The biaxial strain in the (010) plane is sought at which MgZnO2 (Pmmn) has a strain normal to the plane of -1.794 % (tolerance 0.200 %). Runs are done with PBEsol in VASP. Runs can only be made at the following settings: -2, -1, +1 and +2 %.

Run 1 at -1 %: 0.937 %. The result so far is too high, and a crystal that is stretched in a plane usually gets thinner across it. On that basis the search continues with +2 %, which returns -1.702 %. That meets the target of -1.794 % within the set tolerance, so no further runs are needed.